## Matching a target band gap within crystals that contain lithium

The aim is to identify, among 12 crystals that contain lithium, a crystal with a band gap of 0.93 eV within 0.10 eV, calculating the band gap of one candidate after another with PBEsol in FLEUR MaX-R8.1. What is known beforehand is the mean atomic mass of each candidate, as given below.

| candidate | structure | mean atomic mass (u) |
|---|---|---|
| LiPtRhBi | F-43m | 128.48 |
| Li4NF | I4_1/a | 10.13 |
| Li4Zn4AsP3 | P-43m | 38.09 |
| LiCd2Ag3 | P-3m1 | 92.56 |
| Li2ZrWO6 | R3 | 38.49 |
| Li2InAs | P4/mmm | 50.91 |
| LiCdF3 | cubic perovskite | 35.27 |
| LiRh2As | Heusler | 71.92 |
| Li2HfO3 | C2/c | 40.06 |
| Li3N | P6_3/mmc | 8.71 |
| LiCdAg2 | Heusler | 83.77 |
| LiBC | P6_3/mmc | 9.92 |

The choice is guided by earlier results for crystals that contain lithium, in which the band gap mostly falls as the mean atomic mass rises.

1. Starting with LiCdF3, the calculation gives 2.44 eV.
2. Since the result lies above the target, the next candidate should have a higher mean atomic mass. The crystal LiRh2As, with 71.92 u, gives 0.00 eV.
3. By a linear estimate from the last two results, the target corresponds to a mean atomic mass near 57.95 u. The closest remaining candidate is Li2InAs (50.91 u), which yields 0.00 eV.
4. To bring the result up, a crystal with a lower mean atomic mass is needed, and Li4Zn4AsP3, with a mean atomic mass of 38.09 u, gives 0.89 eV.

This meets the target of 0.93 eV within the tolerance, so this crystal is the match, after four runs.